We search for the share of Ga replaced by Al that brings the maximum zone-centre vibration frequency of Ga3InSbAs3 (Cm) to 255 cm⁻¹ within 5 cm⁻¹, using PBEsol in the unnamed code. The setup permits calculations at 0, 33.3, 66.7 and 100 % and at no other settings.

At 66.7 %, the first run yields 347 cm⁻¹. With the value too high and only one run done, we test 33.3 % to find the direction. It returns 344 cm⁻¹. That moves toward the target but falls short, so we continue to 0 % and get 254 cm⁻¹. That meets the target of 255 cm⁻¹ within the tolerance, and the search stops.